### GaIn3Se3S (P3m1): the biaxial strain in the (0001) plane required for a given density

The biaxial strain in the (0001) plane at which the density of GaIn3Se3S (P3m1) reaches 5.398 g/cm³, within 0.020 g/cm³, was determined by calculations with PBE+D3(BJ) in Quantum ESPRESSO. Only -2.4, -1.2, 0, +1.2 and +2.4 % are available as settings for these runs.

First, a run at 0 % was made, giving 5.198 g/cm³. The run so far gave a value that is too low, and stretching a crystal usually lowers its density. This points towards −2.4 %, which was run next and gave 5.385 g/cm³. The tolerance is met by this value, so the search was concluded.